The target was a phonon-limited resistivity at 300 K of 33.91 μΩ cm, within 0.80 μΩ cm, among 12 crystals that contain titanium. Calculations used PBEsol in the unnamed code, one candidate at a time. The table below records the Drude plasma energy of each candidate, taken from earlier calculations.

```
candidate,structure,Drude plasma energy (eV)
TiTaW2,P4mm,6.758
ZrTiC,R3m,3.557
HfTiSi2Ge2,F222,5.261
TiRuGe,P4/nmm,3.256
HfTiSi,P4/nmm,3.859
TiTa3N2,P3m1,5.213
ZrTiCN,R3m,6.085
Ti3C2,P-3m1,3.110
TiNbMo2,P2/m,6.705
TiNb2N3,P-6m2,2.752
TiMoSi4,P4/mmm,4.387
TiTaMo2,Heusler,7.908
```

The choice of candidates followed a trend seen in earlier results for crystals that contain titanium: where the Drude plasma energy was higher, the phonon-limited resistivity at 300 K was mostly lower.

The first calculation, for ZrTiC, returned 22.69 μΩ cm.

Too low. A lower Drude plasma energy was sought, and Ti3C2, at 3.110 eV, gave 32.22 μΩ cm.

Below target, so the search moved to a lower Drude plasma energy: TiNb2N3 (2.752 eV) gave 33.93 μΩ cm.

Target met by TiNb2N3: 33.93 μΩ cm, after three runs.